Target: a Young's modulus of 117.90 GPa for Mg2Ge (antifluorite), within 0.90 GPa. Setting varied: pressure. Method: PBE in VASP 6.6.1. Only the settings 0, 1.5, 3 and 4.5 GPa can be used here, so any value in between has to be judged from these runs.

Run 1 is at 0 GPa and yields 100.21 GPa.
Starting from an extreme setting, the first result was too low. Settings on that side are exhausted by definition, so we move inward to 3 GPa. The result there is 114.83 GPa.
Since the last step moved toward the target without reaching it, we go further, to 4.5 GPa, and obtain 117.90 GPa.
This is acceptably close to the target of 117.90 GPa, so the search is complete.